We are looking for a crystal with a density of 4.0 g/cm³, give or take 0.1 g/cm³, among 16 crystals that contain sulfur. Each candidate is calculated in turn with SevenNet-l3i5, using SevenNet.

The mean atomic mass of every candidate is already known and is listed below.

```
candidate    structure  mean atomic mass (u)
Mg2SeS          P6_3mc                 39.91
Ge3SnTe2SeS         Pm                 87.85
Hf4TeS3O20          Pm                 44.92
TiS          NiAs type                 39.96
K2NbAgS4          Fddd                 50.90
K6SO5             P31m                 28.89
ScZr3S4          Pm-3m                 55.86
Ba2LaNbS6         C2/m                 69.88
ZnCd2Se2S        I-4m2                 80.03
GaAuSeS            R3m                 94.43
Mg2Cu2SeS3        P3m1                 43.86
Pb7SeS6            R3m                122.98
Na2Nb2S3O3          R3                 37.60
MnCdS2            P3m1                 57.87
AlWSe3S           Amm2                 79.97
La2SO2           P-3m1                 68.38
```

Among crystals that contain sulfur, a higher mean atomic mass has mostly gone with a higher density in earlier results. The search uses this as a guide.

The calculation for Mg2SeS, the first candidate, gives 2.7 g/cm³. Since that is too low, MnCdS2 is run next for its higher mean atomic mass (57.87 u). It gives 4.0 g/cm³. This is the crystal we were looking for, so the search stops here.